### Screening films that contain zinc by electron affinity

Of 8 films that contain zinc, we looked for one with an electron affinity of 3.56 eV to within 0.02 eV, calculating the electron affinity with RPBE in SIESTA 5.4.2 for one candidate at a time. The structures had been relaxed beforehand with PBE.

The table below lists the band gap of each candidate from earlier calculations.

```
candidate           crystal structure    film  band gap (eV)
Zn5Se2S3(11-20)                   R3m   5.9 Å          2.849
Mg2ZnHgTe4(11-20)                 R3m  11.4 Å          1.689
La2ZnP2Te(11-20)                P-6m2   4.6 Å          1.287
ZnS(11-20)                     P6_3mc   7.7 Å          3.057
Mg2ZnCdS4(11-20)                 P3m1  10.1 Å          2.744
Mg2Zn2HgTe5(11-20)                R3m   6.8 Å          1.877
ZnSiN2(11-20)                    P3m1   6.2 Å          1.394
MgZn4Te5(11-20)                   R3m   8.8 Å          2.208
```

We relied on a trend seen earlier for films that contain zinc, where those with a larger band gap mostly had a smaller electron affinity.

The first candidate was ZnS(11-20), with an electron affinity of 3.14 eV. Too low: the next choice was Mg2Zn2HgTe5(11-20), whose band gap was smaller at 1.877 eV. The result was 3.39 eV. To bring the value up, we picked ZnSiN2(11-20), with a smaller band gap of 1.394 eV, and obtained 3.74 eV. The linear estimate pointed to a band gap of about 1.642 eV. Among the remaining candidates, Mg2ZnHgTe4(11-20) was nearest with 1.689 eV, and it gave 3.57 eV. This was the crystal being looked for, and the search ended there.